### Finding the share of Bi replaced by As at which BaMg2Bi2 (P-3m1) reaches a chosen bulk modulus

Here I looked for the share of Bi replaced by As that gives BaMg2Bi2 (P-3m1) a bulk modulus of 45 GPa, allowing a deviation of 1 GPa. All runs used PBEsol in VASP 6.6.1. One thing to be aware of is that the setting cannot be varied freely. Runs are possible at 0, 25, 50, 75 and 100 % and at no other values.

At 100 %, the starting point, the result is 49 GPa.

Starting at an extreme setting has a useful consequence here: the value was too high, so every remaining candidate lies on the same side. The next run used 75 % and returned 45 GPa. That is within the tolerance, so the search stops here.